# Searching crystals that contain sodium for a wanted minimum direct gap

Here we search 12 crystals that contain sodium for one whose minimum direct gap comes to 1.569 eV within 0.090 eV. Calculations with PBE in VASP 6.6.1 are run for one candidate at a time.

We begin with what earlier calculations tell us: the formation energy of every candidate, shown in the table below.

| candidate | formation energy (eV/atom) |
|---|---|
| Na7LiB4O10 (P1) | −2.110 |
| Na3TaNb2O9 (P-3m1) | −2.566 |
| NaLaTi2O6 (Amm2) | −3.061 |
| NaLiTa2O6 (Amm2) | −2.642 |
| Na4P3Br3 (Imm2) | −0.791 |
| NaAu3O2 (P-3m1) | −0.258 |
| NaAgCl2 (R-3m) | −1.134 |
| NaLi4F5 (R-3m) | −2.888 |
| Na2InBr2Cl (P3m1) | −1.379 |
| NaTiTlF6 (F-43m) | −2.992 |
| Na2CdSnO4 (P-6m2) | −1.356 |
| Na3AsSe3 (P2_13) | −0.806 |

Among crystals that contain sodium, earlier results show that the minimum direct gap is mostly smaller when the formation energy is higher. This guided which candidate we tried.

1. The calculation for NaLaTi2O6, the first candidate, gives 2.417 eV.
2. We need to bring the value down, so the next crystal should have a higher formation energy. We pick Na3TaNb2O9 (−2.566 eV/atom) and get 2.021 eV.
3. A linear estimate from the last two results points to a formation energy of roughly −2.001 eV/atom. Among the crystals not yet calculated, Na7LiB4O10 is nearest at −2.110 eV/atom, and we obtain 3.737 eV.
4. Against the rule of thumb, Na7LiB4O10 takes us further from the target. The formation energy is clearly not the whole story, but the search goes on. Since we are above the target, we look for a higher formation energy. For Na3AsSe3 it is −0.806 eV/atom, and the result is 2.054 eV.
5. A straight line through the last two results puts the target at a formation energy of about −0.430 eV/atom. Of the candidates left, NaAu3O2 comes nearest, with −0.258 eV/atom, and it gives 1.530 eV.

With this result the crystal meets the requirement, and the search stops.